Among 10 crystals that contain silicon, I searched for one whose minimum optical phonon frequency is 60 cm⁻¹ to within 4 cm⁻¹. Each candidate was calculated separately with PBEsol in VASP.

From earlier calculations I already have the bulk modulus for every candidate, as shown in the following table.

| candidate | structure | bulk modulus (GPa) |
|---|---|---|
| ScNbSi2 | Pmn2_1 | 147.5 |
| BaMgSi3 | I-4m2 | 55.0 |
| SiGeSn2O8 | Cmmm | 225.8 |
| K2SiF6 | Fm-3m | 22.8 |
| Si3N4 | P6_3/m | 243.0 |
| SnSiO4 | C222_1 | 9.5 |
| LiSiBS4 | I-4 | 48.3 |
| SiGeO4 | C222_1 | 16.1 |
| Co3IrSi3Ge | R3 | 234.4 |
| TiSi2 | Cmcm | 141.0 |

Earlier results for crystals that contain silicon link the two properties: a higher bulk modulus mostly means a higher minimum optical phonon frequency. I pick the candidate accordingly.

Starting candidate: ScNbSi2, result 155 cm⁻¹. Since the value exceeds the target, I took SiGeO4, whose bulk modulus is lower at 16.1 GPa. The result was 62 cm⁻¹. That matches the target of 60 cm⁻¹ within the tolerance, so this is the crystal I was after.